Consider H2C5S2N2 (P2_1/c). Calculations with rVV10 in the unnamed plane-wave code are used to find the pressure at which its minimum direct gap equals 1.21 eV, to within 0.02 eV. We are restricted to the settings 0, 2, 4 and 6 GPa, and no other runs can be performed.

Starting at 2 GPa, we find 1.36 eV.

The value is above the target. Since one run alone does not show the direction, we try 0 GPa next and obtain 1.50 eV.

A linear estimate from the last two points puts the target at roughly 4.1 GPa, so the next run is at 4 GPa, the nearest setting we can use. It yields 1.25 eV.

Since the last step helped but fell short, we go on to 6 GPa, which gives 1.16 eV.

Both neighbouring settings, 4 GPa and 6 GPa, miss the target of 1.21 eV, one from each side, and neither comes within the tolerance. We therefore take the closer, 4 GPa, with 1.25 eV. A linear estimate between the two results suggests that the target would be met at about 4.9 GPa, a setting not among those available.